### Finding the pressure that gives Si4GeC3 (P3m1) the wanted lattice parameter c

I need the pressure at which Si4GeC3 (P3m1) has a lattice parameter c of 12.995 Å, with a tolerance of 0.030 Å. To find it I ran rev-vdW-DF2 calculations in VASP at several settings. I can run the calculation at 0, 1.5, 3 and 4.5 GPa and at no other setting.

The first run, at 0 GPa, gives 13.350 Å.
It is known that pressure usually shortens the lattice parameters. The value I have is too high, so I stepped to 1.5 GPa on the appropriate side and obtained 13.174 Å.
A straight line through the last two runs reaches the target at about 3.0 GPa. The nearest available setting is 3 GPa, which gives 12.982 Å.
That is within tolerance, so I stopped there.